This search looked for the share of S replaced by Se that brought the formation energy of Cu2ZnSnS4 (I-4) to −0.4880 eV/atom, within 0.0100 eV/atom, using rev-vdW-DF2 calculations in CP2K. The calculations could be set up only at the following settings: 0, 25, 50, 75 and 100 %.

The starting point was 75 %, where the value came out as −0.3943 eV/atom.
Since the result was too high and a single run did not show the direction, 25 % was tried next. The value there was −0.4907 eV/atom.
That value was close enough to −0.4880 eV/atom, and the search stopped there, having taken two runs.